It was to be found which of 9 crystals of space group I-42d reaches an effective electron mass of 0.43 mₑ, within 0.01 mₑ. For this, the candidates were calculated one at a time with PBEsol, using VASP 6.6.1.

The table below gives the minimum direct gap for each candidate, as obtained in earlier calculations.

| candidate | minimum direct gap (eV) |
|---|---|
| Zn2SiO4 | 2.797 |
| MgGeN2 | 2.596 |
| TiZnN2 | 2.499 |
| Zn2TeSe | 1.151 |
| NaAlTe2 | 2.135 |
| B2SeC | 0.571 |
| MgZnSe2 | 1.874 |
| La2PbS4 | 2.196 |
| CaGeH2O4 | 4.302 |

For crystals of space group I-42d, a larger minimum direct gap has been found in earlier results to go mostly with a larger effective electron mass. The choice was guided by this.

1. A value of 0.14 mₑ was obtained for MgZnSe2, the first candidate.
2. Too low, so the search moved to a larger minimum direct gap, choosing Zn2SiO4 at 2.797 eV. It gave 0.33 mₑ.
3. To bring the result up, CaGeH2O4 was taken next, as its minimum direct gap of 4.302 eV is larger. It gave 0.43 mₑ.

This crystal is therefore the one that was looked for, and the search was ended there.